At which biaxial strain in the (100) plane does Ba2TiTaO6 (P4/mmm) attain a volume per atom of 12.841 Å³ within 0.040 Å³? I address this question with PBEsol in VASP. For this question I was limited to -2.4, -1.2, 0, +1.2 and +2.4 %.

I start at 0 % and obtain 13.194 Å³. At this point my result was too high. It is known that stretching a crystal usually gives it more volume, so the next setting I chose was −1.2 %, and it yielded 12.970 Å³.

Drawing a straight line through the two most recent results, I place the target at about −1.9 %. The calculation at −2.4 %, the closest setting available, yields 12.754 Å³. The search ended without a match. Between the adjacent settings −2.4 % and −1.2 %, the result passes through 12.841 Å³, but neither run falls within the tolerance. Of the two, −2.4 % comes closest with 12.754 Å³. Interpolating linearly, I estimate that the target corresponds to about −1.9 %.